Target density among crystals that contain nitrogen

Goal: a density of 8.12 g/cm³ ± 0.20 g/cm³ among 11 crystals that contain nitrogen. Candidates are calculated one by one (r2SCAN, the unnamed code). The mean atomic mass, already known, is listed for each candidate:

```
candidate,structure,mean atomic mass (u)
WN,wurtzite,98.92
ZrV2CN2,Imm2,38.86
Nb2VCN2,P-6m2,46.13
Y3AlInN5,Imm2,47.86
ZrTiMo2N4,P3m1,48.38
Lu3InN4,I4/mmm,86.97
GaB3P2N2,Cm,24.01
TaMoN2,Pmm2,76.23
AlGa6N7,C2/m,38.81
Nb4CN3,Fmm2,53.21
AlGaIn4N6,P3m1,53.34
```

Among crystals that contain nitrogen, a higher mean atomic mass has mostly gone with a higher density in earlier results, and the choice follows this.

WN comes first and yields 14.06 g/cm³. Too high, hence Nb4CN3, with mean atomic mass 53.21 u, which is lower. It gives 8.03 g/cm³. This matches 8.12 g/cm³ within the tolerance, so this crystal is the one looked for.